For Ta5NbC6 (Pmmm), we searched for the biaxial strain in the (001) plane at which the in-plane stress equals -9.828 GPa to within 2.000 GPa, using PBE as implemented in VASP. Runs could be performed only at -3, -1.5, +1.5 and +3 %.

A first run at +1.5 % gives 9.665 GPa. At this point the value is too high. It is known that more stretching needs more tensile stress. Following this, we chose -3 %, which gives -23.236 GPa.

A straight line through the last two runs reaches the target at about -1.2 %. The nearest available setting is -1.5 %, which gives -10.964 GPa. This is within the tolerance, so the search is complete.